Which of 8 crystals that contain copper has a longitudinal speed of sound of 5.33 km/s, within 0.10 km/s? We calculate the longitudinal speed of sound one candidate at a time with MACE-MPA-0 in MACE. The table below gives the known mean atomic mass of every candidate.

| candidate | structure | mean atomic mass (u) |
|---|---|---|
| Cu3Au3Sn5Sb | P3m1 | 124.7 |
| Al8CuPtIr2 | C222 | 71.6 |
| CoCu | P4/mmm | 61.2 |
| ScGaCu2O4 | P-31m | 38.2 |
| Ga3CuAs2Se2 | P-4m2 | 72.6 |
| Al8Co3NiCu3Pt | Pmm2 | 52.3 |
| Cu6BiSbTe8 | Amm2 | 108.3 |
| NiCu2Ru | Pmm2 | 71.7 |

Earlier results for crystals that contain copper show that those with a higher mean atomic mass mostly have a lower longitudinal speed of sound. We use this to guide the choice.

Candidate one: Cu3Au3Sn5Sb. Result: 3.11 km/s. The result is below the target, which points to a crystal with a lower mean atomic mass. For Ga3CuAs2Se2, with a mean atomic mass of 72.6 u, the value obtained is 4.35 km/s. Because the result is too low, Al8Co3NiCu3Pt is calculated next. Its mean atomic mass of 52.3 u is lower, and it yields 5.95 km/s. The linear estimate from the last two results points to a mean atomic mass near 60.2 u. The nearest remaining crystal is CoCu (61.2 u), which gives 5.37 km/s. This is the crystal we were looking for, so the search ends here.